Here we go through 12 sheets that contain zirconium, calculating the ionisation energy of one at a time with HSE06 in VASP 6.6.1, until one reaches 6.989 eV within 0.060 eV. Structure relaxation had been done separately, with PBE+D3(BJ). The table below lists the band gap of each candidate, taken from earlier calculations.

| candidate | form | band gap (eV) |
|---|---|---|
| ZrHf3Se8 | 2 layers | 1.0 |
| ZrNCl | single layer | 2.9 |
| ZrHf2Se6 | 2 layers | 1.0 |
| ZrP2H2O6 | 2 layers | 6.1 |
| ZrS2 | single layer | 1.9 |
| Zr2PtSnS8 | single layer | 1.8 |
| ZrHfSe4 | 4 layers | 0.9 |
| ZrSn3Se8 | single layer | 0.9 |
| ZrSe2 | single layer | 1.1 |
| ZrSnS4 | 3 layers | 1.0 |
| ZrHf3Se4S4 | single layer | 1.4 |
| ZrGeTe4 | 2 layers | 1.0 |

In earlier results for sheets that contain zirconium, a larger band gap usually came with a higher ionisation energy. The search makes use of this. We start with ZrNCl, which gives 7.338 eV. Too high, so we pick a smaller band gap. For ZrS2, with 1.9 eV, we get 6.959 eV. The search ends here, since this crystal is the one sought.